Picking out one of the crystals of space group R-3m by its maximum zone-centre phonon frequency without LO shift

Here 13 crystals of space group R-3m are screened for a maximum zone-centre phonon frequency without LO shift of 193.3 cm⁻¹, with a tolerance of 20.0 cm⁻¹, by calculating one candidate after the other with MACE-MPA-0 in MACE. The table below gives the mean atomic mass of each candidate, which is already available.

| candidate | mean atomic mass (u) |
|---|---|
| AlInBi2 | 139.94 |
| Zr4HfCN4 | 61.14 |
| BePbS2 | 70.08 |
| CoPdIr2Si8 | 64.54 |
| NaHF2 | 15.50 |
| YAlN2 | 35.98 |
| SiSn | 73.40 |
| CsRbH2 | 55.10 |
| GeSnTe2 | 111.63 |
| AgAsS2 | 61.73 |
| LiSbTe2 | 95.97 |
| NbW4 | 165.65 |
| AlRuBi2O6 | 64.20 |

Earlier results for crystals of space group R-3m show that those with a higher mean atomic mass mostly have a lower maximum zone-centre phonon frequency without LO shift, which helps guide the choice of the next candidate. First up is GeSnTe2, with a result of 140.5 cm⁻¹. The value falls short, so the next choice is LiSbTe2, whose mean atomic mass of 95.97 u is lower. Its result is 196.9 cm⁻¹. This is the crystal we were looking for, so the search stops here.